Which share of S replaced by Se gives HgSbS3 (single layer) a band gap of 0.536 eV, within 0.030 eV? We address this with PBEsol calculations in VASP. Calculations are available only at 0, 33.3, 66.7, 83.3 and 100 %.

At 33.3 %, the first calculation yields 1.027 eV. This value is too high. One run does not show the direction, so we try 66.7 %. It gives 0.759 eV.

A straight line through the last two runs reaches the target near 94 %. The nearest available setting is 100 %. It gives 0.557 eV. The search is complete after three runs, as this result lies within the tolerance.